I look for a longitudinal speed of sound of 5.852 km/s, within 0.080 km/s, among 8 crystals of the CsCl type. The calculations are done with SevenNet-0 in SevenNet 0.13.0, one crystal at a time.

Each candidate comes with a known mean atomic mass, given in this table.

```
candidate  mean atomic mass (u)
GaIr                        131
InRh                        109
AlIr                        110
AlCo                         43
ScCu                         54
LaZn                        102
CaPd                         73
AlRh                         65
```

Within crystals of the CsCl type, earlier results point to a trend: the mean atomic mass and the longitudinal speed of sound mostly move in opposite directions. I choose the next candidate with this in mind.

I start with AlCo, whose longitudinal speed of sound comes out at 6.910 km/s. Too high, then. I move to AlRh, whose mean atomic mass is higher at 65 u, and get 5.903 km/s. That is within the tolerance, so this is the crystal I was looking for.